## Search over strain along [001] under uniaxial stress for a target band gap of AlInP2 (P-4m2)

Calculations with PBE in SIESTA were used to find at which strain along [001] under uniaxial stress the band gap of AlInP2 (P-4m2) came to 1.703 eV, within 0.008 eV. No runs were possible at settings other than -1, 0, +1 and +2 %.

The first calculation was done at 0 % and gave 1.646 eV. The value fell short of the target, and one run alone gave no direction. A run at +2 % followed and gave 1.531 eV.

The straight line through the two latest points met the target at about −1.0 %. At −1 %, the nearest available setting, the result was 1.700 eV. The result matched the target of 1.703 eV within the tolerance, and no further runs were made.